The band gap of crystals that contain antimony and the choice of a crystal

Which of 12 crystals that contain antimony reaches a band gap of 0.825 eV, within 0.100 eV? Each candidate is calculated in turn with G0W0@PBE in VASP 6.6.1. The crystal structures had been relaxed beforehand with PBE.

The table gives the known mean atomic mass of each candidate.

```
candidate,mean atomic mass (u)
LiSbO2 (R-3m),40.17
LaScSb2O6 (R3m),52.34
NaSbSeS (R3m),63.95
LaTiSbO6 (P312),44.95
AlGaSbP (R3m),62.36
Al2GaSb3 (P3m1),81.49
KNaNbSbO6 (F-43m),37.27
BSb (zinc blende),66.28
InAlSb2 (R3m),96.33
Zr4Co4Sb3As (P-43m),86.74
Al4SbAs3 (R3m),56.81
Al2SbAs (Pmn2_1),62.66
```

Since earlier results for crystals that contain antimony mostly pair a higher mean atomic mass with a smaller band gap, the search is steered accordingly. For Al4SbAs3, the first candidate, the band gap comes out as 1.419 eV. Since the result is too high, NaSbSeS is taken next, with its higher mean atomic mass of 63.95 u. It gives 1.370 eV. Too high. Moving to a higher mean atomic mass, the next candidate is BSb (66.28 u), which gives 1.153 eV. Since the result lies above the target, the next candidate should have a higher mean atomic mass. The choice is Al2GaSb3 (81.49 u), giving 0.904 eV. This crystal matches the target, and the search ends here.